At which strain along [1-100] under uniaxial stress does the maximum zone-centre phonon frequency without LO shift of GaN (wurtzite) reach 657.43 cm⁻¹, within 0.80 cm⁻¹? Calculations with PBE in VASP should answer this. Keep in mind that runs are restricted to -3, -1.5, 0, +1.5 and +3 %.

Run one is at +1.5 % and yields 649.39 cm⁻¹.

That falls short of the target. A second run at 0 % should show the direction, and it gives 653.51 cm⁻¹.

Going by a straight line through the last two results, the target should be near -1.4 %. At -1.5 %, the nearest setting, we get 657.64 cm⁻¹.

Good enough. The search is finished.